### Screening crystals that contain gallium by band gap

We search among 9 crystals that contain gallium for one with a band gap of 1.269 eV within 0.060 eV, computing one candidate at a time with PBEsol+D3 in GPAW 26.7.0. The structures come from a prior relaxation with LDA. The following table gives the known mean atomic mass of each candidate:

```
candidate	mean atomic mass (u)
GaIn2Sb3 (I-4m2)	110.77
AlGaIn2As2P2 (Pmm2)	67.27
Al4GaP5 (Imm2)	33.25
Al2GaN3 (P6_3mc)	27.62
Al2GaP3 (P3m1)	36.10
GaIn2As3 (I-4m2)	87.35
Al4GaSb5 (Imm2)	78.65
Ga2InSb3 (I-4m2)	103.26
GaIn2P3 (I-4m2)	65.38
```

Among crystals that contain gallium, a higher mean atomic mass has mostly gone together with a smaller band gap in earlier results, and the search makes use of this.

Candidate one is Al2GaP3, which yields 1.429 eV. Since the result is too high, we go to a higher mean atomic mass: AlGaIn2As2P2, at 67.27 u, gives 0.862 eV. Since the result is too low, we go to a lower mean atomic mass: GaIn2P3, at 65.38 u, gives 0.911 eV. We end the search after three runs with no crystal found. Applied to the values obtained, the rule that guides the search requires a mean atomic mass between 36.10 u and 65.38 u. All untried candidates lie outside this window. The closest value is Al2GaP3's, 1.429 eV.